### The biaxial strain in the (110) plane at which Cs2NaAuCl6 (I4/mmm) reaches a given density

This part of the data set asks at which biaxial strain in the (110) plane the density of Cs2NaAuCl6 (I4/mmm) reaches 3.41 g/cm³, within 0.01 g/cm³. The answer comes from calculations with PBE in GPAW. Within this data set, results can only be looked up at -1.2, 0, +1.2 and +2.4 %.

The search starts at -1.2 %, where the result is 3.62 g/cm³.

The current value is too high, and stretching a crystal usually lowers its density. The search therefore moves to 0 %, which gives 3.55 g/cm³.

From a straight line through the last two points, the target lies at about +2.4 %. The run at +2.4 %, which is closest to that, gives 3.41 g/cm³.

This is within the tolerance, and the search ends after three runs.